Goal: among 9 crystals of space group Ama2, a crystal with a mean nearest-neighbour distance of 2.588 Å (within 0.030 Å). Each candidate was run singly with PBEsol in GPAW 26.7.0. The table gives the known mean atomic mass of every candidate.

```
candidate  mean atomic mass (u)
Ag2AuSn                   132.9
SiC                        20.0
Ag2GePbO4                  69.9
NbVN2                      43.0
InAgS2                     71.7
TaW                       182.4
Mn2CuSn                    73.0
ZnGa2Se4                   74.4
GaAgSe2                    83.9
```

For crystals of space group Ama2, earlier results showed mean atomic mass and mean nearest-neighbour distance rising together: where the mean atomic mass was higher, the mean nearest-neighbour distance was mostly larger as well. The candidates were chosen accordingly.

1. The first crystal calculated was NbVN2, with a result of 2.101 Å.
2. To bring the value up toward the target, a higher mean atomic mass was tried: Ag2AuSn, at 132.9 u, which gave 2.900 Å.
3. From a straight line through the last two points, the target lay at a mean atomic mass of about 97.8 u. GaAgSe2, at 83.9 u, was the closest match left, and it gave 2.453 Å.

Stopped the search after three runs. The results and the search rule placed the mean atomic mass of the wanted crystal between 83.9 u and 132.9 u. No remaining candidate had a mean atomic mass in that range. The closest was GaAgSe2, with 2.453 Å.